Among 10 crystals that contain molybdenum, we look for a formation energy of -0.598 eV/atom, within 0.020 eV/atom. Calculations with SevenNet-0 in SevenNet 0.13.0 handle one candidate at a time.

Earlier calculations already give the mean nearest-neighbour distance of each candidate. The table below lists them.

| candidate | mean nearest-neighbour distance (Å) |
|---|---|
| Hf3Mo3C2N4 (P-3m1) | 2.25 |
| TaWMo (Cmmm) | 2.75 |
| W2MoSi6 (Immm) | 2.61 |
| HfNbRu2Mo4 (P4/mmm) | 2.75 |
| Co4RuMo3 (C2) | 2.40 |
| TaW2Mo (P4/mmm) | 2.78 |
| TaW2Mo (P2/m) | 2.74 |
| AlMo4P2C (P-3m1) | 2.34 |
| MoB2 (P6_3/mmc) | 1.94 |
| W5Mo3 (P2) | 2.70 |

Among crystals that contain molybdenum, a larger mean nearest-neighbour distance usually goes with a higher formation energy. The search uses this as a guide.

The first candidate is TaW2Mo (P4/mmm). Its formation energy comes out at -0.172 eV/atom.

This is above the target. A candidate with a smaller mean nearest-neighbour distance should help, and Hf3Mo3C2N4 has one, at 2.25 Å. Its result is -0.595 eV/atom.

This crystal is the one the search was looking for.